The goal: among 15 crystals of three elements, find an elastic constant C44 of 144 GPa. Within 5 GPa is fine. The elastic constant C44 comes from PET-MAD-S 1.6, run in UPET, candidate by candidate. Here is what earlier calculations give for the volume per atom of each candidate.

```
candidate     structure  volume per atom (Å³)
TaNb2C3           P-3m1                 11.27
LuGaO3               R3                 11.88
Mg4GaSb            R-3m                 24.01
BeSnP2            I-42d                 19.95
GaInS3         P6_3/mmc                 21.17
Cd2NF              R-3m                 14.37
Mo2SbP            P-6m2                 16.83
HfZnF6              R-3                 14.35
W4MoN5            P-6m2                 10.12
Mo4Ge3Sn            R3m                 17.79
Na6BiP            P-6m2                 26.85
GaAlP2             P3m1                 20.43
HfMoC              P3m1                 13.91
LiZnP      half-Heusler                 15.51
Si4GeC5            P3m1                 10.67
```

In crystals of three elements, earlier results link the two the other way round. A larger volume per atom mostly means a lower elastic constant C44. We let that steer the choice.

The first run is GaInS3, and it gives 40 GPa.

That's below the target. We go for a smaller volume per atom: Si4GeC5, with 10.67 Å³. Result: 147 GPa.

This crystal fits. The search ends here.